Target: a lattice parameter a of 5.8124 Å (tolerance 0.0100 Å) for TaCu3Te4 (P-43m), to be reached by adjusting the share of Te replaced by Se. Method PET-OMat-S+D3(BJ), code UPET. The available settings are 0, 25, 50, 75 and 100 %, and runs at any other setting are not possible.

The search begins at 50 %, which gives 5.6927 Å. Too low. To find the direction, a second run follows at 100 %, giving 5.5633 Å. A straight line through the last two runs reaches the target at about 4 %. The nearest available setting is 0 %, which gives 5.8133 Å. This matches the target within tolerance. Three runs in total.